I searched for the biaxial strain in the (100) plane at which the calculated mean nearest-neighbour distance of ZrSnPb2O6 (P4mm) equals 2.1408 Å within 0.0009 Å. All runs used PBEsol in VASP 6.6.1. I could run the calculations only at the following settings: -2.25, -1.5, -0.75 and 0 %.

The starting point was -2.25 %, where the value came out as 2.1237 Å. The last result was too low, and because stretching a crystal usually moves its atoms apart, the following run used -1.5 %. It returned 2.1301 Å. A linear estimate from the last two results puts the target near -0.25 %. I used the closest available setting, 0 %, which gave 2.1414 Å. The result meets the target of 2.1408 Å within the tolerance, which ended the search after three runs.